# Finding the biaxial strain in the (010) plane at which Fe4Co3Ni (Pmm2) reaches a given volume per atom

In this exercise we look for the biaxial strain in the (010) plane at which Fe4Co3Ni (Pmm2) has a volume per atom of 11.306 Å³, within 0.020 Å³. The calculations are done with EAM in LAMMPS 22 Jul 2025. Runs are available only at -1, 0, +1 and +2 %, and no intermediate settings may be used.

A first calculation at +2 % yields 11.638 Å³. So far the value is too high. Since stretching a crystal usually gives it more volume, the next setting should lie on the side that corrects this, and we therefore try 0 %, which gives 11.320 Å³. The result lies within the tolerance, and the search for 11.306 Å³ is complete after two runs.